Here the task is to find the biaxial strain in the (0001) plane that brings the volume per atom of Si2Ge2Sn (R3m) to 24.05 Å³, with a tolerance of 0.05 Å³. The runs are done with GFN1-xTB in tblite. For this question I work with the settings -3.6, -2.4, -1.2 and 0 % only, because those are the ones at which a run can be done.

I begin at 0 %, which gives 24.67 Å³. So far the result is too high, and I know that stretching a crystal usually gives it more volume. That points me to −1.2 %. It gives 24.35 Å³.

A straight line through the last two runs reaches the target at about −2.3 %. The nearest setting available is −2.4 %, which gives 24.02 Å³. That meets the target: at −2.4 % the value is 24.02 Å³, and it took three runs.